# Tuning the maximum zone-centre vibration frequency of ZnS (zinc blende) by share of S replaced by Se

To establish the share of S replaced by Se at which the maximum zone-centre vibration frequency of ZnS (zinc blende) equaled 302 cm⁻¹ to within 3 cm⁻¹, a series of PBEsol calculations was run in VASP 6.6.1. Only the settings 0, 25, 50, 75 and 100 % were available for the calculations.

At 25 %, the initial run resulted in 310 cm⁻¹. The first value was too high. To find the direction of change, a run at 75 % was added, yielding 287 cm⁻¹. A straight line through the last two runs reached the target at about 42 %. The nearest available setting, 50 %, gave 302 cm⁻¹. The result was accordingly accepted as matching the target of 302 cm⁻¹, and the search was stopped.